I searched for the share of Ge replaced by Si at which the volume per atom of Ge2N2O (Cmc2_1) comes to 12.4 Å³, with a tolerance of 0.1 Å³, running r2SCAN in GPAW. I can only run the calculations at 0, 25, 50, 75 and 100 %, so the answer has to come from one of those settings.

I started at 0 % and got 13.8 Å³. With the first run placed at one end of the range of settings and its result too high, all remaining candidates lie on a single side. Among them, 25 % comes next, and it gives 13.3 Å³. From a linear estimate on the last two runs, the target should be at about 70 %. I went with 75 %, the nearest option, and it gives 12.4 Å³. Since this is within the tolerance, I ended the search here.